**On the strain along [111] under uniaxial stress required for a given uniaxial stress of NaCl (rock salt)**

For NaCl (rock salt), the strain along [111] under uniaxial stress is sought at which the uniaxial stress equals −0.9 GPa within a tolerance of 0.1 GPa. The calculations are done with PBEsol in Quantum ESPRESSO. A run may be performed at each of the settings -3, -1.5, +1.5 and +3 %, but at no other setting.

A first run is made at −1.5 %. It gives −0.5 GPa. It is known that more stretching needs more tensile stress. As the value so far is too high, the next setting lies on the side this indicates, and the run at −3 % gives −0.9 GPa. This is within the tolerance, and the search ends here.